For Al2Ga5InN8 (I-4m2), the band gap depends on the biaxial strain in the (001) plane. Using PBEsol in VASP 6.6.1, we search for the biaxial strain in the (001) plane that gives 1.667 eV, within 0.008 eV. Consider only -0.5, 0, +0.5 and +1 %, since runs at any other setting are not possible here.

The run at 0 % returns 1.724 eV. Too high. To learn which way to move, a second run follows at −0.5 %, giving 1.780 eV. A straight line through the last two runs reaches the target at about +0.51 %. The nearest available setting is +0.5 %, which gives 1.669 eV. This meets the target of 1.667 eV within the tolerance. The search ends after three runs.